Our task is to find, among 12 crystals that contain zirconium, a crystal whose mean nearest-neighbour distance is 1.926 Å, within 0.040 Å. We use HSE06 in the unnamed code and calculate one candidate after another.

The mean atomic mass is already known for every candidate. Here it is:

```
candidate,structure,mean atomic mass (u)
Mg2ZrTi3O10,Cm,28
ZrTiNi2Ge2,P-4m2,67
ZrTiZn2O6,R3,37
Zr4Ti4CdAg3,I4mm,83
Zr3O,R-3c,72
ZrTaCN,R3m,75
ZrHfAl4,F-43m,63
ZrNi2Sb,P6_3/mmc,83
ZrV2,cubic Laves,64
Zr3Sn,Pm-3n,98
ZrVO4,Pc,34
Ba2ZrPdO6,Fm-3m,57
```

To choose well, we use what earlier results show for crystals that contain zirconium, namely that a higher mean atomic mass mostly comes with a larger mean nearest-neighbour distance.

The first candidate is ZrNi2Sb, which gives 2.588 Å.

Since the result is too high, the next candidate should have a lower mean atomic mass. We take ZrTiZn2O6 (37 u) and get 1.957 Å.

This is the one we were after, with the target of 1.926 Å met, and the search ends after two runs.